The question here is at which biaxial strain in the (001) plane the effective hole mass of SnO2 (rutile) reaches 1.442 mₑ, within 0.005 mₑ. We answer it with AM05 calculations in ABINIT. We were able to run the calculations at -1.5, 0, +1.5 and +3 %, and at no other settings.

The first run, at 0 %, gives 1.405 mₑ. The first value is too low. A run at +1.5 % is needed to establish the direction, and it gives 1.440 mₑ. This is within the tolerance of the target, so the search ends here.